**Tuning the band gap of GaN (zinc blende) by thickness of a film with (110) faces**

At which thickness of a film with (110) faces does the band gap of GaN (zinc blende) reach 1.557 eV, within 0.002 eV? Calculations with PBEsol in VASP answer this. The data set covers 4.9, 8.1, 11.3 and 14.6 Å and no other settings.

We start at 14.6 Å. This gives 1.561 eV. The first run used a setting at one end of the range. Its result was too high. Only settings on one side are left. The next run uses 8.1 Å and gives 1.532 eV. Since the target lies between the runs at 8.1 Å and 14.6 Å, we try 11.3 Å. The result is 1.557 eV. This matches the target of 1.557 eV within the tolerance. The search stops after three runs.

All runs from this search are listed below in the order they were made.

| thickness (Å) | band gap (eV) |
|---|---|
| 14.6 | 1.561 |
| 8.1 | 1.532 |
| 11.3 | 1.557 |